# Identification of a crystal with a given transverse speed of sound among crystals of three elements

The target is a transverse speed of sound of 2.27 km/s, with a tolerance of 0.08 km/s, and the candidates are 14 crystals of three elements. Their transverse speed of sound is calculated individually with PBEsol in VASP 6.6.1.

From earlier calculations, the mean nearest-neighbour distance of the candidates is as follows.

```
candidate  structure  mean nearest-neighbour distance (Å)
Ti3InC         Pm-3m                                2.274
SnPb2S3       I4/mmm                                2.890
CuAuSn        I4/mmm                                2.667
MgTi2O4       spinel                                1.973
Sr3SiO         Pm-3m                                2.704
Ga2SbAs       Pmn2_1                                2.496
GaAlSb2         P3m1                                2.655
TaNbN           P3m1                                2.153
MgZnSe2       Pmc2_1                                2.474
LuTiH4        P4/mmm                                1.966
Li2HI         P4/mmm                                2.657
ZnGa2Se4         I-4                                2.427
TiBeSi      P6_3/mmc                                2.292
Mg2AgSb      Heusler                                3.006
```

Within crystals of three elements, those with a larger mean nearest-neighbour distance have in earlier results mostly shown a lower transverse speed of sound. The next candidate is chosen with this in mind. Starting with MgTi2O4, one obtains 3.75 km/s. Being above the target, the result points to a crystal with a larger mean nearest-neighbour distance. For ZnGa2Se4, with 2.427 Å, the calculation gives 2.24 km/s. The crystal sought has thereby been found, after two runs in total.